The task is to find, among 13 crystals of two elements, a crystal with a maximum zone-centre phonon frequency without LO shift of 234.3 cm⁻¹. The tolerance is 7.0 cm⁻¹. The calculations use PBE+SOC in SIESTA, one candidate at a time.

For each candidate, earlier calculations provide the mean nearest-neighbour distance. The table collects these values.

| candidate | structure | mean nearest-neighbour distance (Å) |
|---|---|---|
| LiCl | rock salt | 2.588 |
| SrO | rock salt | 2.602 |
| AgCl | rock salt | 2.821 |
| KF | rock salt | 2.705 |
| Na2F | CdI2 type | 2.400 |
| NaF | rock salt | 2.358 |
| Ag2F | CdI2 type | 2.485 |
| AlAs | zinc blende | 2.491 |
| MgAg | CsCl type | 2.896 |
| NaCl | rock salt | 2.855 |
| In2O | Pn-3m | 2.243 |
| NaBr | rock salt | 3.016 |
| CsCl | rock salt | 3.531 |

Earlier results for crystals of two elements help here. In them, mean nearest-neighbour distance and maximum zone-centre phonon frequency without LO shift mostly move in opposite directions. The choice of candidate follows from this.

1. The first candidate is In2O. Its maximum zone-centre phonon frequency without LO shift comes out at 264.2 cm⁻¹.
2. The result is too high. The search moves to a larger mean nearest-neighbour distance. The next candidate is NaF, at 2.358 Å. It yields 235.9 cm⁻¹.

The value meets the target of 234.3 cm⁻¹. The search ends with this crystal.